### Finding a crystal with a wanted formation energy among crystals that contain aluminium

The question was which of 8 crystals that contain aluminium has a formation energy of -0.572 eV/atom, within 0.080 eV/atom. The formation energy had to be calculated with MACE-MPA-0 in MACE 0.3.16 for one candidate at a time. As a starting point, here are the mean nearest-neighbour distances of the candidates from earlier calculations.

| candidate | structure | mean nearest-neighbour distance (Å) |
|---|---|---|
| AlRh | P3m1 | 2.496 |
| Y2AlGa2N5 | R-3m | 2.210 |
| MgAlGa3CdO8 | R3m | 1.986 |
| Ti2AlGaO6 | R3 | 1.931 |
| Al2Ga2SiCO2 | P3m1 | 1.993 |
| AlMo | Cmmm | 2.698 |
| Al3CoNi4Si2 | Amm2 | 2.412 |
| KTaAl2O6 | P4mm | 1.983 |

Among crystals that contain aluminium, a larger mean nearest-neighbour distance has mostly gone together with a higher formation energy in earlier results, and this guided the search.

The first candidate was Al2Ga2SiCO2, for which the formation energy came out as -0.678 eV/atom. The result being too low, the next candidate was Y2AlGa2N5, which has a larger mean nearest-neighbour distance (2.210 Å). It gave -0.804 eV/atom. This went against the rule of thumb: with Y2AlGa2N5, the value moved further from the target. Evidently the mean nearest-neighbour distance is not the only factor, and I continued. As the value was too low, I moved to AlRh, whose mean nearest-neighbour distance of 2.496 Å is larger. It gave -0.408 eV/atom. From a linear estimate through the last two results, a mean nearest-neighbour distance of about 2.378 Å would be needed. The nearest candidate left was Al3CoNi4Si2, at 2.412 Å, giving -0.552 eV/atom. This is the crystal sought. The search took four runs in total.